At which strain along [001] under uniaxial stress does the volume per atom of MgGeP2 (I-42d) come to 21.87 Å³, within 0.01 Å³? I used r2SCAN+D3(BJ) calculations in the unnamed code to find out. Calculations are possible at 0, +0.8, +1.6 and +2.4 % only, and at no other setting.

My first run was at 0 %, and the result is 21.73 Å³. So far the value is too low. Since stretching a crystal usually gives it more volume, I moved to +1.6 %, which gives 21.83 Å³. A straight line through the last two runs reaches the target at about +2.24 %. The nearest setting available is +2.4 %, which gives 21.87 Å³. I accepted this value, since it lies within the tolerance, and made no further runs.